## Selection from films that contain indium on the basis of ionisation energy

Which of 11 films that contain indium has an ionisation energy of 6.67 eV, within 0.07 eV? Candidates are calculated one by one, using HSE06@PBE in GPAW. All structures were first relaxed at the r2SCAN level. Previous calculations provide the band gap for each candidate, as follows.

```
candidate	crystal structure	film	band gap (eV)
InAlN2(001)	–	8 Å, In at the surface	1.052
InTlS2(100)	I4/mcm	7.7 Å	1.994
Ga2InP3(10-10)	P6_3mc	6.8 Å	1.976
AlInAs2(11-20)	R3m	4.2 Å	2.444
Ga2In3P5(100)	C2	18.0 Å	1.781
AlInAsP(11-20)	P3m1	8.2 Å	2.377
AlInTl2Se4(100)	I-42m	4.0 Å	1.671
In2AsP(11-20)	R3m	8.5 Å	1.602
In2O3(0001)	R-3c	4.8 Å	2.613
AlGa2InP4(010)	Cm	5.9 Å	1.877
ZnIn2Se4(101)	I-42m	5.1 Å	2.187
```

Among films that contain indium, a larger band gap has generally gone with a higher ionisation energy in earlier results, and the search is steered accordingly.

The first candidate is AlInTl2Se4(100), with an ionisation energy of 6.08 eV.

This is below the target, so a crystal with a larger band gap was chosen next: AlGa2InP4(010), whose band gap is 1.877 eV. It gives 6.07 eV.

Contrary to the rule of thumb, AlGa2InP4(010) took the value further from the target, which shows that more than the band gap is involved. Next comes ZnIn2Se4(101), chosen for its larger band gap of 2.187 eV because the last result was too low, and it yields 6.80 eV.

The straight line through the two latest results meets the target at a band gap of about 2.132 eV. Among the remaining crystals InTlS2(100), with 1.994 eV, is closest, and its result is 6.60 eV.

The result lies within tolerance of the target of 6.67 eV, so the search closes with this crystal.